**Locating the biaxial strain in the (001) plane at which Zr2SiSnO8 (I-4m2) attains a target mean nearest-neighbour distance**

For Zr2SiSnO8 (I-4m2), we seek the biaxial strain in the (001) plane that yields a mean nearest-neighbour distance of 1.805 Å to within 0.001 Å, by means of rigid-ion Morse calculations in LAMMPS 22 Jul 2025. The settings considered here are limited to -1, 0, +1 and +2 %.

The search begins at -1 %, where the value is 1.799 Å. The present value is too low. Because stretching a crystal usually moves its atoms apart, the appropriate next setting is 0 %, and this yields 1.805 Å. As this matches 1.805 Å within the tolerance, the procedure is complete after two runs.